This search fixes the biaxial strain in the (001) plane for which CoNi2IrSi4 (Pm) reaches a volume per atom of 12.606 Å³, give or take 0.030 Å³. Calculations: PET-MAD-S 1.6, UPET. The only settings we can calculate are -2.4, -1.2, 0, +1.2 and +2.4 %.

First run at 0 %: 12.460 Å³. The value so far is too low. Since stretching a crystal usually gives it more volume, the next run moves to +1.2 %, which gives 12.626 Å³. The value is close enough to 12.606 Å³, so the search closes after two runs. For exactly 12.606 Å³, interpolation between runs suggests about +1.06 %.